## On the pressure required for a chosen volume per atom in Sc3GaO6 (R-3)

The aim is to find the pressure at which Sc3GaO6 (R-3) has a volume per atom of 11.5 Å³, to within 0.1 Å³. Each run uses PBE in VASP 6.6.1. Only the settings 0, 3, 6 and 12 GPa can be computed.

Run one is made at 0 GPa and gives 12.0 Å³. So far the result is too high. It is known that pressure lowers the volume per atom. The search therefore moves to 3 GPa, which gives 11.8 Å³.

By a linear estimate from the two most recent runs, the target lies at about 7.5 GPa. At 6 GPa, the nearest available setting, the result is 11.5 Å³. This meets the tolerance. The search is complete.